Searching crystals that contain tellurium for a wanted band gap

We looked for a crystal among 11 crystals that contain tellurium whose band gap is 0.58 eV, with a tolerance of 0.09 eV. Each candidate was calculated in turn with r2SCAN in the unnamed plane-wave code.

From earlier calculations we already know the mean nearest-neighbour distance for every candidate. These values are shown here:

```
candidate     structure  mean nearest-neighbour distance (Å)
HgTe        zinc blende                                2.846
Zn3BeTe4          P-43m                                2.543
ZnBeTeSe           Pmm2                                2.385
ZnBe3Te4          P-43m                                2.486
SnPbTe2          P4/mmm                                3.228
ZnTe        zinc blende                                2.647
Pb4TeSO10            Cm                                1.894
ZnBeTe2           P-4m2                                2.517
SnPb4TeSe4          R3m                                3.083
KDyTe2             R-3m                                3.220
Pb6Te3SeS2         Pmmm                                3.138
```

To pick candidates, we used a trend from earlier results for crystals that contain tellurium. There, a larger mean nearest-neighbour distance mostly comes with a smaller band gap.

We started with KDyTe2, which gives 0.00 eV. The result is too low. SnPb4TeSe4, with a mean nearest-neighbour distance of 3.083 Å, is a candidate with a smaller mean nearest-neighbour distance, and it gives 0.53 eV. This matches 0.58 eV within the tolerance, so the search is over.